**Finding a crystal with a given ionisation energy among films with (010) faces**

I search 10 films with (010) faces for an ionisation energy of 5.59 eV, within 0.05 eV, calculating each candidate in turn with PBE0@PBE in GPAW 26.7.0. Before these calculations, I relaxed the crystal structures with PBEsol.

I list below the known band gap of the candidates, as obtained in earlier calculations.

| candidate | crystal structure | film | band gap (eV) |
|---|---|---|---|
| GaIn2AsP2(010) | Imm2 | 8.2 Å | 2.356 |
| LiGaS2(010) | Pna2_1 | 15.8 Å | 4.797 |
| Al2In2As3P(010) | Cm | 8.2 Å | 2.465 |
| AlGaIn2As3P(010) | Cm | 8.2 Å | 2.439 |
| AlInAsP(010) | Pm | 18.4 Å | 2.248 |
| GaAlN2(010) | Pmc2_1 | 10.9 Å | 4.288 |
| Ga5InAs6(010) | Cm | 12.2 Å | 2.110 |
| HfSnS4(010) | Pc | 12.6 Å | 2.131 |
| GaAlAs2(010) | Pmc2_1 | 6.9 Å | 2.728 |
| Ca2ZrSnS6(010) | P2_1/c | 14.0 Å | 2.469 |

I choose the next candidate using a trend seen earlier for films with (010) faces: where the band gap is larger, the ionisation energy is mostly higher as well. First I calculate Al2In2As3P(010) and get 5.95 eV. That is too high, so I take a crystal with a smaller band gap next: Ga5InAs6(010), whose band gap is 2.110 eV. It gives 5.61 eV. With this crystal the search is complete after two runs.